For B2PN (single layer), the biaxial strain in its plane giving an ionisation energy of 5.269 eV within 0.040 eV is located with WC calculations in Quantum ESPRESSO. The settings available for runs are limited to -3, -1.5, 0, +1.5 and +3 %.

Starting at +1.5 %, the result is 5.080 eV.
The value is too low. To find which way to go, a run at +3 % is made, giving 5.263 eV.
Since the target is reached within the tolerance, the search is complete.